The task is to find, among 13 crystals that contain molybdenum, a crystal whose Young's modulus is 101.2 GPa to within 2.0 GPa. I run rVV10 calculations in the unnamed code for one candidate after another.

The following table lists the formation energy for every candidate, as known from earlier calculations.

| candidate | structure | formation energy (eV/atom) |
|---|---|---|
| CrW2MoO12 | Cm | -2.067 |
| MoTeSe | P6_3mc | -0.365 |
| MoTe2 | CdI2 type | -0.011 |
| TiMo3Se8 | P-6m2 | -0.675 |
| TaNbMo2S8 | Pm | -1.060 |
| NbMoS4 | C2/m | -1.060 |
| WMoTe4 | Pmmn | -0.077 |
| MoSe2 | R3m | -0.594 |
| Mo4Te7Se | P3m1 | -0.220 |
| WMoTe4 | P-3m1 | -0.076 |
| MoSe2 | Pa-3 | -0.152 |
| MoAsBr | P-6m2 | -0.030 |
| WMoTe4 | Cm | -0.074 |

Within crystals that contain molybdenum, the earlier data show that a higher formation energy usually means a lower Young's modulus. This guides which crystal I look at next.

For WMoTe4 (Cm), the first crystal I calculate, the result is 62.3 GPa. The value falls short of the target, so I move to TaNbMo2S8, whose formation energy of -1.060 eV/atom is lower. The calculation gives 81.7 GPa. If I draw a straight line through the last two results, the target falls at a formation energy of about -2.051 eV/atom. The closest remaining candidate is CrW2MoO12, at -2.067 eV/atom, and it yields 101.8 GPa. This crystal meets the requirement, so no further candidates need to be checked.